This section determines the thickness of a hydrogen-capped film with (10-10) faces for which the minimum direct gap of SiC (wurtzite) is 3.38 eV within 0.03 eV. All runs use r2SCAN in VASP. Before the calculations, the structures were relaxed using PBE. Runs are available at 5.4, 8, 10.7 and 13.4 Å and at no intermediate or further settings.

The first calculation is done at 10.7 Å and gives 3.45 eV. The first value exceeds the target. To find which way to go, 8 Å is tried next, which gives 3.60 eV. The wrong direction was chosen in the last step, so the next setting is 13.4 Å. It gives 3.37 eV. Since this is close enough to 3.38 eV, the search is complete.

All runs described above are summarised in the following table in chronological order.

| thickness (Å) | minimum direct gap (eV) |
|---|---|
| 10.7 | 3.45 |
| 8 | 3.60 |
| 13.4 | 3.37 |